### Dependence of the lattice parameter b of Sc3Ga2InN6 (Cm) on share of Sc replaced by Y, with a search for a set value

For Sc3Ga2InN6 (Cm), the share of Sc replaced by Y is sought at which the lattice parameter b comes to 3.2074 Å, with a tolerance of 0.0060 Å. Each run uses PET-OMat-S as implemented in UPET. The available runs are restricted to the settings 0, 33.3, 66.7 and 100 %.

The initial run is made at 100 % and gives 3.3004 Å. Because the initial run was made at the extreme setting and its value was too high, the search could continue in one direction only. At 33.3 % the value is 3.2043 Å. The value is within the tolerance of the target, so the search stops here, after two runs in total.